Al2InN3 (P3m1): setting the band gap by changing the strain along [1-100] under uniaxial stress

At which strain along [1-100] under uniaxial stress does the band gap of Al2InN3 (P3m1) reach 0.52 eV, within 0.01 eV? Calculations with PBEsol+D3 in SIESTA answer this. Before these calculations, the structures had been relaxed with PBEsol. Only the values -3, -2, -1 and 0 % can be sampled in the calculations.

The starting point is 0 %. It gives 0.72 eV. Run one used the outermost setting, and the value came out too high. The remaining settings are all on one side. The search moved to -2 %. This run gave 0.58 eV.

A straight line through the last two runs reaches the target at about -2.9 %. The nearest available setting is -3 %, which gives 0.52 eV. This result lies close enough to the target of 0.52 eV. The search stops after three runs.

Below is the full list of runs, in the order in which they were made.

| strain (%) | band gap (eV) |
|---|---|
| 0 | 0.72 |
| -2 | 0.58 |
| -3 | 0.52 |